Screening crystals of four elements for a wanted maximum zone-centre phonon frequency without LO shift

Goal: among 10 crystals of four elements, find one whose maximum zone-centre phonon frequency without LO shift is 243 cm⁻¹, allowing 10 cm⁻¹ either way. We run PET-OMat-S in UPET 0.3.1 for one candidate at a time.

From previous calculations, we already know the mean nearest-neighbour distance of every candidate. They are listed below.

| candidate | structure | mean nearest-neighbour distance (Å) |
|---|---|---|
| Al3Ga2InSb6 | P3m1 | 2.7147 |
| CoNiAsP | Pmm2 | 2.3392 |
| InCo3PbS2 | R-3m | 2.3211 |
| MgSn2Se2S | P-3m1 | 2.8588 |
| SnPbTeSe | R3m | 3.0942 |
| Cd5HgSe4S2 | P3m1 | 2.6368 |
| Mn4RhIr3Si4 | Pm | 2.4320 |
| HfTiTa2Si4 | Pmmm | 2.6090 |
| GeSb2Te2Se2 | I-4m2 | 2.8966 |
| MgZn2HgTe4 | Cm | 2.7248 |

Among crystals of four elements, a larger mean nearest-neighbour distance has mostly gone together with a lower maximum zone-centre phonon frequency without LO shift in earlier results, which helps guide the choice here. We start with CoNiAsP, which gives 357 cm⁻¹. That is too high. The next candidate, Cd5HgSe4S2, has a larger mean nearest-neighbour distance (2.6368 Å) and gives 270 cm⁻¹. Drawing a straight line through the last two points, the target should be near a mean nearest-neighbour distance of 2.7292 Å. We take MgZn2HgTe4 (2.7248 Å), the nearest one left, and get 263 cm⁻¹. From the last two results, a straight line suggests a mean nearest-neighbour distance of about 2.9762 Å. Among the remaining crystals, GeSb2Te2Se2 with 2.8966 Å is closest. It gives 137 cm⁻¹. To bring the value up, we choose a crystal with a smaller mean nearest-neighbour distance, namely MgSn2Se2S (2.8588 Å). The result is 244 cm⁻¹. This one is close enough to 243 cm⁻¹: MgSn2Se2S gives 244 cm⁻¹. That makes five runs altogether.